We're looking among 10 crystals that contain indium for one with a mean nearest-neighbour distance of 1.6556 Å, to within 0.0300 Å. We work through them one by one, using SevenNet-l3i5+D3(BJ) in SevenNet 0.13.0. We start from the mean atomic mass of each candidate, which is already known:

```
candidate     structure  mean atomic mass (u)
ScInN2            Fd-3m                 46.95
GaInSe2             R3m                 85.62
GaIn4P5             I-4                 68.39
In6Se5S              Cm                 92.99
Al3InP2O10           P1                 26.11
AlInAsP              Cc                 61.92
Al3In2P5            R3m                 46.55
Al2GaInN4            Cm                 36.82
ZnIn2Te4            I-4                115.06
Ga3In5Te3Se5         Cm                 97.56
```

So to pick the next candidate, we lean on what earlier results show for crystals that contain indium: those with a higher mean atomic mass mostly have a larger mean nearest-neighbour distance. We begin with GaInSe2 and get a mean nearest-neighbour distance of 2.5619 Å. Since the result is above the target, we pick Al2GaInN4 with its lower mean atomic mass of 36.82 u. That gives 1.9277 Å. Too high. Next is Al3InP2O10, whose mean atomic mass is lower at 26.11 u, and it gives 1.6718 Å. This crystal fits, and the search ends after three runs.